# Finding the biaxial strain in the (001) plane that gives YS (rock salt) a target volume per atom

For YS (rock salt) we ask which biaxial strain in the (001) plane gives a volume per atom of 19.73 Å³ within 0.06 Å³. The answer comes from a series of PET-OMAD-S calculations carried out in UPET 0.3.1. Keep in mind that runs are possible only at -1.6, -0.8, 0, +0.8 and +1.6 %.

The first run, at 0 %, gives 20.32 Å³.

The current value is too high, and since stretching a crystal usually gives it more volume, we choose −1.6 % for the next run. It yields 19.73 Å³. So the answer is −1.6 %, giving 19.73 Å³. It took two runs to get there.